# Matching a wanted elastic constant C11 across crystals of space group R-3m

Target: an elastic constant C11 of 336.0 GPa within 20.0 GPa, among 9 crystals of space group R-3m. Each candidate is calculated in turn with PET-OMAD-S in UPET 0.3.1.

Each candidate's volume per atom is already known from earlier calculations:

| candidate | volume per atom (Å³) |
|---|---|
| YOF | 12.885 |
| VMoN2 | 9.159 |
| YTaS2 | 17.479 |
| Mg4TlSb | 25.670 |
| CsBiSe2 | 33.038 |
| ScTaC2 | 11.444 |
| Ti2PN | 11.945 |
| CsLaS2 | 31.428 |
| Co4CuPt3O8 | 9.930 |

The search is guided by earlier results for crystals of space group R-3m: where the volume per atom is larger, the elastic constant C11 is mostly lower. For Ti2PN, the first candidate, elastic constant C11 is 311.5 GPa. Since the target is undershot, the next candidate is Co4CuPt3O8, whose volume per atom is smaller at 9.930 Å³, and it returns 348.5 GPa. This crystal is the one looked for, and the search ends here.